A search among crystals of space group C2 for a prescribed formation energy

Which of 8 crystals of space group C2 has a formation energy of -1.01 eV/atom, within 0.04 eV/atom? The candidates are calculated one by one with WC in GPAW. The table below gives, for each candidate, the volume per atom from earlier calculations.

| candidate | volume per atom (Å³) |
|---|---|
| AlPSe2S2 | 23.7 |
| ScPSe2S2 | 23.8 |
| Si2GeO6 | 13.1 |
| Li2Ga2Se3S | 22.5 |
| Li2Ga2SeS3 | 20.8 |
| Cd2Ge2AsP3 | 22.8 |
| GaPSe2S2 | 23.8 |
| Cd2Sn2AsP3 | 25.7 |

Among crystals of space group C2, a larger volume per atom has mostly gone with a higher formation energy in earlier results, and the search makes use of this.

Starting with Cd2Ge2AsP3, the calculation gives a formation energy of -0.09 eV/atom.

As the value exceeds the target, the next candidate is chosen with a smaller volume per atom. This is Li2Ga2Se3S (22.5 Å³), which yields -0.92 eV/atom.

With the value too high, Li2Ga2SeS3 is chosen next for its smaller volume per atom of 20.8 Å³. Its result is -0.99 eV/atom.

Having reached the target after three runs, the search ends with this crystal.